Which of 14 crystals that contain antimony has a mean nearest-neighbour distance of 2.05 Å, within 0.02 Å, is determined by calculating the mean nearest-neighbour distance for one candidate at a time with r2SCAN in the unnamed code. For every candidate, the mean atomic mass is available in advance, as listed here.

| candidate | mean atomic mass (u) |
|---|---|
| In2BSb2As (Imm2) | 93.1 |
| FeSb3 (Im-3) | 105.3 |
| Cd2Ge2Sb3P (C2) | 95.8 |
| B2SbAs (Pmm2) | 54.6 |
| In5Sb2P3 (Imm2) | 91.1 |
| KLiNbSbO6 (R3) | 35.7 |
| YBiSbBrO4 (I4/mmm) | 70.4 |
| AlGa7Sb6N2 (R3m) | 79.6 |
| CsLuAg8Sb4 (C2/m) | 118.4 |
| Al3GaSb3P (R3m) | 68.4 |
| AlGa2InSb4 (R3m) | 96.0 |
| NiSb (NiAs type) | 90.2 |
| Al3In3Sb5As (Pmm2) | 92.4 |
| Ga4SbP3 (P-43m) | 61.7 |

For crystals that contain antimony, earlier results indicate that the mean nearest-neighbour distance is mostly larger where the mean atomic mass is higher. Candidates are chosen accordingly.

The first candidate is AlGa7Sb6N2, with a calculated mean nearest-neighbour distance of 2.39 Å. A lower mean atomic mass is sought because the last value is too high. The candidate KLiNbSbO6 (35.7 u) is taken and gives 2.05 Å. This crystal is therefore the one sought, and the search ends after two runs.